Identification of a crystal with a target band gap among crystals of space group Pm that contain phosphorus

Among 11 crystals of space group Pm that contain phosphorus, one is to be found whose band gap equals 2.0 eV within a tolerance of 0.1 eV. The candidates are calculated one after another, with r2SCAN in GPAW. The crystal structures had been relaxed with PBEsol before these calculations were made. The mean atomic mass of each candidate is already known and is listed below.

| candidate | mean atomic mass (u) |
|---|---|
| Ga6In6SbAs2P9 | 69 |
| AlGaIn6P8 | 65 |
| Al4SbAs2P | 51 |
| GaIn2SbAsP | 88 |
| Al3Ga3Sb2As2P2 | 62 |
| Al2Ga2Sb3P | 74 |
| Al2Ga2InAs3P2 | 59 |
| AlGa2InAs2P2 | 62 |
| Ga2In2As3P | 78 |
| AlGa7Sb2As5P | 73 |
| GaAlP2 | 40 |

Among crystals of space group Pm that contain phosphorus, a higher mean atomic mass has mostly been found to go with a smaller band gap. The choice of candidates is guided accordingly.

GaIn2SbAsP is calculated first. The result is 0.0 eV.

The value lies below the target. A candidate with a lower mean atomic mass is therefore needed, and GaAlP2, with 40 u, is calculated, giving 1.9 eV.

Since the target of 2.0 eV is met within the tolerance, this crystal is taken as the answer.